The question considered is which of 9 films with (111) faces that contain palladium reaches a surface energy of 1.4 J/m², with a tolerance of 0.1 J/m². The surface energy is computed candidate by candidate, with MACE-MPA-0 in MACE 0.3.16.

Earlier calculations give the following values of mean nearest-neighbour distance for the candidates.

| candidate | crystal structure | film | mean nearest-neighbour distance (Å) |
|---|---|---|---|
| PdPt3(111) | Cu3Au type | 11.4 Å | 2.79 |
| Pd(111) | fcc | 4.5 Å | 2.80 |
| TiPd3(111) | Cu3Au type | 6.7 Å | 2.73 |
| PdRu3(111) | Cu3Au type | 4.4 Å | 2.59 |
| Ag3Pd(111) | Cu3Au type | 4.7 Å | 2.82 |
| Ni3Pd(111) | Cu3Au type | 4.2 Å | 2.47 |
| Fe3Pd(111) | Cu3Au type | 8.6 Å | 2.56 |
| PdTe2(111) | Pa-3 | 11.4 Å | 2.70 |
| FePd3(111) | Cu3Au type | 9.0 Å | 2.69 |

Earlier results for films with (111) faces that contain palladium show that those with a larger mean nearest-neighbour distance mostly have a lower surface energy. This guides the choice of the next candidate.

For TiPd3(111), the first crystal calculated, the surface energy is 1.6 J/m². The value is above the target. Next comes a crystal with a larger mean nearest-neighbour distance: PdPt3(111), at 2.79 Å. Its result is 1.6 J/m². To bring the result down, a crystal with a larger mean nearest-neighbour distance is chosen, namely Ag3Pd(111) at 2.82 Å, and it yields 0.8 J/m². On a straight line through the last two points, the target corresponds to a mean nearest-neighbour distance of approximately 2.80 Å. The nearest remaining crystal, Pd(111) (2.80 Å), gives 1.3 J/m². This value lies within the tolerance, which identifies the crystal sought. The search stops after four runs.